At what pressure does the band gap of LuNbO4 (P-4m2) reach 1.717 eV, to within 0.004 eV? Calculations with PBEsol in VASP 6.6.1 answer the question. The choice is limited, as the calculations can be carried out only at 0, 5, 10 and 20 GPa.

The first run, at 20 GPa, gives 1.611 eV. The search began at an extreme setting, and the result came out too low. That leaves settings on one side only. Trying 5 GPa next gives 1.706 eV.

The change was in the right direction, though too small. Pushing on to 0 GPa gives 1.724 eV. Neither 0 GPa nor 5 GPa will do, although the target of 1.717 eV sits between their results. These are neighbouring settings, so nothing in between is available. The best that can be offered is 0 GPa, at 1.724 eV, while a linear estimate places the ideal setting near 1.9 GPa.